Task: find which of 10 crystals of space group Cm has a formation energy of -0.487 eV/atom, within 0.020 eV/atom. Formation energy calculated one candidate at a time with PBEsol in VASP 6.6.1. From earlier calculations, volume per atom is already available for each candidate:

| candidate | volume per atom (Å³) |
|---|---|
| Sn5C3 | 20.0 |
| In5Sb2As2P | 30.0 |
| Nb3AlC2N2 | 10.7 |
| Ni7PdSi8 | 12.2 |
| HfVSiGe | 15.4 |
| In3Ag3Te5Se | 25.4 |
| Ga6Sb2As3P | 20.2 |
| Ga2SiGeO7 | 10.9 |
| Sn4Te3SeS4 | 26.8 |
| Al2Ga4As5P | 22.3 |

Earlier results for crystals of space group Cm show that a larger volume per atom mostly goes with a higher formation energy. This guides the choice of candidates here.

1. The first candidate, Nb3AlC2N2, gives -0.592 eV/atom.
2. To bring the result up, Ni7PdSi8 is calculated next, with a larger volume per atom of 12.2 Å³. It gives -0.581 eV/atom.
3. A line through the last two points gives volume per atom near 25.0 Å³. In3Ag3Te5Se, at 25.4 Å³, is nearest. Result -0.190 eV/atom.
4. Linear estimate puts the volume per atom at about 15.4 Å³, so HfVSiGe (15.4 Å³) is next. It gives -0.341 eV/atom.

End of search, no crystal found. Bounds on volume per atom implied by the results and the guiding rule: 12.2 Å³ to 15.4 Å³. No untried candidate lies inside these bounds. Closest: Ni7PdSi8 (-0.581 eV/atom).